### A target density among crystals that contain oxygen

Here the search runs over 11 crystals that contain oxygen. The aim is a density of 6.73 g/cm³, within 0.20 g/cm³, and each candidate is calculated separately with r2SCAN in VASP 6.6.1.

Before any calculation, we have the mean atomic mass of each candidate, as listed below.

<table>
<tr><th>candidate</th><th>mean atomic mass (u)</th></tr>
<tr><td>ScAl2BiO6 (P-3m1)</td><td>40.4</td></tr>
<tr><td>ZnGeO2 (Cmmm)</td><td>42.5</td></tr>
<tr><td>CoPdO2 (R-3m)</td><td>49.3</td></tr>
<tr><td>YCuSO (Pmm2)</td><td>50.1</td></tr>
<tr><td>Na3AuO (Pm-3m)</td><td>56.4</td></tr>
<tr><td>LaLuO3 (Pnma)</td><td>72.4</td></tr>
<tr><td>TiAlO3 (R3c)</td><td>24.6</td></tr>
<tr><td>BaNaSnBiO6 (F-43m)</td><td>58.4</td></tr>
<tr><td>ZnCr4CoO8 (F-43m)</td><td>32.9</td></tr>
<tr><td>Hf5N5O2 (C2/m)</td><td>82.9</td></tr>
<tr><td>ZrHf3O8 (Pmmm)</td><td>62.9</td></tr>
</table>

For crystals that contain oxygen, previous results indicate that the mean atomic mass and the density tend to rise together, those with a higher mean atomic mass mostly having a higher density. We use this to pick candidates.

The first candidate is ZnCr4CoO8, whose density comes out as 5.25 g/cm³.

This is too low, so the next candidate should have a higher mean atomic mass: ZnGeO2, with a mean atomic mass of 42.5 u. It gives 4.71 g/cm³.

Contrary to the rule of thumb, ZnGeO2 lies further from the target. Evidently the mean atomic mass is not the whole story, and we continue. To bring the value up, we move to a higher mean atomic mass and take BaNaSnBiO6, at 58.4 u. The calculation gives 6.86 g/cm³.

Its result lies within the tolerance of the target, so this is the crystal sought, found after three runs.